To find an elastic constant C44 of 131 GPa within 6 GPa among 12 crystals of space group P4/mmm, candidates are calculated one at a time with PET-OMat-S in UPET. Earlier calculations give the following values of mean nearest-neighbour distance for the candidates.

| candidate | mean nearest-neighbour distance (Å) |
|---|---|
| PtWMo2 | 2.79 |
| HfTiGe2 | 2.66 |
| Ba2NbFeO6 | 2.18 |
| ScAl2InN4 | 2.16 |
| CaPbBi2 | 3.49 |
| K4SrSe2I2 | 3.24 |
| Fe2NiRh | 2.52 |
| Mn6SiGe | 2.54 |
| BaHfAl2O6 | 2.01 |
| TiNbAl2Ru4 | 2.65 |
| TiTaCu2 | 2.64 |
| HfAlPd6 | 2.77 |

Earlier results for crystals of space group P4/mmm show that those with a larger mean nearest-neighbour distance mostly have a lower elastic constant C44, which guides the choice.

For the first candidate, HfAlPd6, the elastic constant C44 is 93 GPa. The value falls short of the target, so Fe2NiRh, with a smaller mean nearest-neighbour distance of 2.52 Å, comes next and gives 93 GPa. Being too low, the result calls for a smaller mean nearest-neighbour distance. Ba2NbFeO6, with 2.18 Å, gives 93 GPa. Too low. The next candidate has a smaller mean nearest-neighbour distance: BaHfAl2O6, at 2.01 Å, gives 132 GPa. This result is within tolerance of the target, so this is the crystal sought.